**Computational search for a given electronic permittivity in crystals of space group P-43m**

The electronic permittivity of 12 crystals of space group P-43m is computed candidate by candidate at the PBEsol level in the unnamed plane-wave code until a value of 6.30 within 0.10 is obtained. Below, the candidates are given with the band gap known from earlier calculations.

| candidate | band gap (eV) |
|---|---|
| Zn3CdS4 | 1.72 |
| Hf3SnO8 | 3.92 |
| Hf3GeO8 | 4.33 |
| K7LiO4 | 1.87 |
| K5Li3O4 | 2.13 |
| CuBC4N4 | 3.32 |
| Be4S3O | 2.32 |
| Mg3ZnTe4 | 1.84 |
| VCu3S4 | 1.05 |
| Zn3BeS4 | 2.77 |
| Al3InN4 | 2.46 |
| Mg3BeTe4 | 2.37 |

Candidates are selected on the basis that, for crystals of space group P-43m, earlier results mostly link a larger band gap with a lower electronic permittivity.

A value of 5.27 is obtained for Be4S3O, the first candidate. The result lies below the target, and the next candidate is therefore Mg3ZnTe4, whose band gap is smaller at 1.84 eV. A value of 6.34 is obtained. This result is within the tolerance, so this crystal was identified as the one sought.